Finding a target effective electron mass among crystals of four elements

To find, among 9 crystals of four elements, the one with an effective electron mass of 0.22 mₑ, within 0.02 mₑ, I calculated the candidates one by one using PBE+D3 in VASP.

Each candidate's minimum direct gap was already available from earlier calculations, and the table below lists them.

| candidate | minimum direct gap (eV) |
|---|---|
| Be3CdSeS3 (R3m) | 0.936 |
| Al3Ga2InP6 (P31m) | 1.651 |
| Na2TlAgO2 (I4mm) | 1.376 |
| Cs2Sn2Br3Cl3 (Pmmm) | 0.507 |
| Cs2Sn2Br3Cl3 (P4mm) | 0.536 |
| SrLaGaO4 (I4mm) | 3.577 |
| Zn3CdTe2S2 (P-4m2) | 0.898 |
| CaMgAsI (Pmm2) | 1.364 |
| Ga4TeSe2S (P3m1) | 0.603 |

Since earlier results for crystals of four elements show that a larger minimum direct gap mostly comes with a larger effective electron mass, I let this guide the choice.

1. The search began with Al3Ga2InP6, at 0.31 mₑ.
2. That is too high, so next I took a crystal with a smaller minimum direct gap: CaMgAsI, whose minimum direct gap is 1.364 eV. It gave 0.21 mₑ.

This is therefore the crystal the search was meant to find, reached after two runs.